## Screening sheets that contain hafnium for a target energy above the bulk

The search covers 12 sheets that contain hafnium. For each candidate, VASP calculates the energy above the bulk with PBE+D3(BJ). The target is 0.48 J/m², with a tolerance of 0.01 J/m².

The following table lists the mean nearest-neighbour distance of each candidate. These values come from earlier calculations.

```
candidate	form	mean nearest-neighbour distance (Å)
Hf2BrN2Cl	3 layers	2.34
ZrHfNbTe6	single layer	2.84
ZrHfVTe6	2 layers	2.80
HfTeS	single layer	2.66
Hf2TaSeS5	2 layers	2.51
HfS3	2 layers	2.33
Hf2Sn2Se5S3	2 layers	2.62
Hf2TeSe2S	2 layers	2.63
Hf3Se2S4	single layer	2.56
Hf2VSe6	2 layers	2.58
Zr2Hf2Te3Se5	single layer	2.72
HfTaSe4	3 layers	2.61
```

Earlier results cover sheets that contain hafnium. They show that a larger mean nearest-neighbour distance mostly comes with a higher energy above the bulk. The workflow uses this to pick candidates. ZrHfNbTe6 is calculated first. It gives 0.60 J/m². The value is too high. HfTaSe4 is calculated next, because its mean nearest-neighbour distance of 2.61 Å is smaller. The result is 0.56 J/m². Since the value is too high, the next crystal needs a smaller mean nearest-neighbour distance. Hf2TaSeS5 has a mean nearest-neighbour distance of 2.51 Å. Its calculated value is 0.48 J/m². The target of 0.48 J/m² is met by this crystal. The search stops after three runs.